Candidates from 10 films with (11-20) faces are calculated one by one with PET-OMAD-S in UPET until one has a surface energy of 1.78 J/m² within 0.10 J/m².

The mean nearest-neighbour distance of each candidate, known from earlier calculations, is listed below.

| candidate | crystal structure | film | mean nearest-neighbour distance (Å) |
|---|---|---|---|
| GaAlSb2(11-20) | R3m | 6.6 Å | 2.645 |
| TiS(11-20) | WC type | 11.3 Å | 2.414 |
| AlAgTe2(11-20) | R-3m | 6.1 Å | 2.750 |
| LiMoC2(11-20) | R-3m | 7.7 Å | 1.936 |
| CdPbSeS(11-20) | R3m | 8.3 Å | 2.599 |
| MgZn3O4(11-20) | R-3m | 6.1 Å | 1.997 |
| Al3CuPt(11-20) | P3m1 | 8.5 Å | 2.484 |
| ZrHfCN(11-20) | R3m | 6.5 Å | 2.114 |
| Mg2SeS(11-20) | P3m1 | 8.3 Å | 2.429 |
| HfTaC2(11-20) | R-3m | 4.8 Å | 2.173 |

For films with (11-20) faces, earlier results indicate that the surface energy is mostly lower where the mean nearest-neighbour distance is larger. This guides the choice.

The search begins with Al3CuPt(11-20), with a surface energy of 1.30 J/m². This is too low, so a crystal with a smaller mean nearest-neighbour distance follows: Mg2SeS(11-20) (2.429 Å), which gives 0.49 J/m². The result for Mg2SeS(11-20) runs against the rule of thumb and lies further from the target, so more than the mean nearest-neighbour distance matters. We continue. Being too low, the result calls for a smaller mean nearest-neighbour distance. ZrHfCN(11-20), with 2.114 Å, gives 3.19 J/m². Being too high, the result calls for a larger mean nearest-neighbour distance. TiS(11-20), with 2.414 Å, gives 1.77 J/m². This result is within tolerance of the target, so this is the crystal sought.